**Looking through films that contain silicon for a given ionisation energy**

I looked for a crystal among 13 films that contain silicon whose ionisation energy is 6.258 eV, allowing 0.200 eV either way, using PBE0@PBE in GPAW 26.7.0 on one candidate at a time. The crystal structures were relaxed beforehand with r2SCAN, not with the method used here. I list the band gap of each candidate here, as known from earlier calculations.

| candidate | crystal structure | film | band gap (eV) |
|---|---|---|---|
| LiSi2N3(110) | Cmc2_1 | 9.2 Å | 5.675 |
| SiGeO4(100) | Cmmm | 12.3 Å | 5.695 |
| Al2SiGeO7(010) | Cm | 11.8 Å | 5.590 |
| SiC(110) | zinc blende | 6.2 Å, H-capped | 4.101 |
| Si5Ge(100) | Imm2 | 3.9 Å, H-capped | 3.574 |
| SnSiO4(010) | Cmmm | 6.4 Å | 4.219 |
| Si2Sn(100) | I-4m2 | 6.1 Å, H-capped | 2.317 |
| Si3Sn(110) | C2/m | 11.6 Å, H-capped | 2.336 |
| HfSiO4(110) | I4_1/amd | 4.6 Å | 6.554 |
| SiGe(110) | zinc blende | 7.8 Å, H-capped | 2.491 |
| SiGe5(010) | Imm2 | 18.2 Å, H-capped | 1.829 |
| ZnSi2SnO6(001) | C2/c | 7.7 Å | 5.020 |
| Al2Si2O7(001) | C2/c | 4.4 Å | 6.274 |

For films that contain silicon, earlier results suggest that the ionisation energy is mostly higher when the band gap is larger. I pick the next candidate with this in mind.

My first calculation is for Al2SiGeO7(010). The result is 8.817 eV. To bring the value down I go to a smaller band gap: Si5Ge(100) at 3.574 eV gives 5.842 eV. Drawing a straight line through the two most recent results, the target corresponds to a band gap of roughly 3.856 eV. Of the candidates left, SiC(110) (4.101 eV) is nearest, and its result is 6.132 eV. The result is close enough to 6.258 eV, which makes this the crystal I was after.